### Matching a wanted formation energy within a set of crystals of space group Amm2

To find a crystal with a formation energy of 0.41 eV/atom, within 0.10 eV/atom, among 9 crystals of space group Amm2, we calculate the formation energy of the candidates one by one, with r2SCAN in VASP 6.6.1.

The following table shows the mean atomic mass, which is known for every candidate.

```
candidate    mean atomic mass (u)
KYZr2O6                     40.64
ZrPN3                       32.84
Ca8Bi3SbO2                  78.67
SiGe3SnPb2C                 98.89
Sr4Ga2PN                    66.86
Mn3Al2Re                    67.50
Li8TiSnO8                   19.45
In4As3P                     89.38
ZrSiPb2O6                   62.97
```

For crystals of space group Amm2, earlier results suggest that where the mean atomic mass is higher, the formation energy is mostly higher as well. That points us toward the next candidate.

For Mn3Al2Re, the first candidate, the formation energy is -0.06 eV/atom. The result falls short of the target. Next comes Ca8Bi3SbO2, with a higher mean atomic mass of 78.67 u, and it gives -1.77 eV/atom. The result for Ca8Bi3SbO2 went against the rule of thumb, away from the target. This shows the mean atomic mass is not the whole story, and the search continues. Since the value is too low, we pick a candidate with a higher mean atomic mass. That is SiGe3SnPb2C, at 98.89 u, which yields 0.47 eV/atom. So this is the crystal in question, and no further candidates need to be checked.